# Selecting one of the tantalum-doped crystals by its change in volume per atom

This section searches 9 tantalum-doped crystals for a change in volume per atom of -3.74 %, with a tolerance of 0.05 %. The change in volume per atom is calculated for each candidate in turn, with rev-vdW-DF2 in CP2K. The following values of distance to the site's neighbours come from earlier calculations on the candidates.

| candidate | crystal structure | defect | mean distance to neighbours (Å) |
|---|---|---|---|
| TiSnS4 | P2/m | Ta-doped, cell of 24 atoms | 2.472 |
| Bi | R-3m | Ta-doped, cell of 32 atoms | 3.027 |
| MoS2 | R3m | Ta-doped, cell of 36 atoms | 2.443 |
| TiS2 | CdI2 type | Ta-doped, cell of 27 atoms | 2.441 |
| MoTe2 | P6_3/mmc | Ta-doped, +1% biaxial strain in the (0001) plane, cell of 24 atoms | 2.781 |
| NbSnSeS3 | P3m1 | Ta-doped, cell of 24 atoms | 2.509 |
| TiTe2 | CdI2 type | Ta-doped, cell of 27 atoms | 2.806 |
| NbWSe4 | P-6m2 | Ta-doped, cell of 24 atoms | 2.593 |
| NbMoSe4 | P-6m2 | Ta-doped, cell of 24 atoms | 2.594 |

Among tantalum-doped crystals, a larger distance to the site's neighbours has mostly gone with a smaller change in volume per atom in earlier results, and the search uses this as a guide.

The first candidate is Ta-doped NbMoSe4, with a change in volume per atom of 0.03 %. Since the value is too high, the search turns to a larger distance to the site's neighbours, choosing Ta-doped Bi (3.027 Å). It gives -3.74 %. That matches the target of -3.74 %, and the search stops with this crystal.